The aim here is to find the share of W replaced by Nb at which the mean nearest-neighbour distance of WTe2 (single layer) reaches 2.716 Å, within 0.003 Å. Calculations with PBEsol in GPAW 26.7.0 provide the answer. Because runs can only be performed at 0, 25, 50, 75 and 100 %, the question comes down to choosing among these settings.

A first calculation at 0 % yields 2.708 Å. Since the opening run was already at an extreme setting and fell short, the search could only move in one direction from there. It turned next to 25 %, which yields 2.717 Å. The result sits close enough to the target to count as a hit, and the search finishes after two runs. Interpolation suggests that precisely 2.716 Å corresponds to a setting of about 22.2 %.